### Screening crystals that contain yttrium for a chosen mean nearest-neighbour distance

Which of 11 crystals that contain yttrium has a mean nearest-neighbour distance of 2.09 Å, within 0.03 Å? The mean nearest-neighbour distance is computed one candidate at a time with PBE in CP2K.

Candidates and their known mean atomic mass:

| candidate | mean atomic mass (u) |
|---|---|
| YAl3InN5 (Imm2) | 35.5 |
| YB2 (P6/mmm) | 36.8 |
| YTaS2 (R-3m) | 83.5 |
| YSc2InN4 (I4/mmm) | 43.7 |
| YScAlN3 (P3m1) | 33.8 |
| YZnTlC2 (P-4m2) | 76.5 |
| Y4GaPd4Bi (P4/m) | 106.0 |
| YH3 (ReO3 type) | 23.0 |
| YScTa2O8 (P2) | 52.0 |
| Y2TeS2 (I4_1md) | 73.9 |
| LuYCu2 (Heusler) | 97.7 |

For crystals that contain yttrium, previous calculations show mean atomic mass and mean nearest-neighbour distance mostly rising together: a higher mean atomic mass, a larger mean nearest-neighbour distance. The choice follows from that.

The first candidate is YSc2InN4, with a mean nearest-neighbour distance of 2.33 Å. Too high. A lower mean atomic mass should help, so YH3 (23.0 u) comes next and yields 2.10 Å. YH3 meets the target with 2.10 Å, against 2.09 Å, after two runs.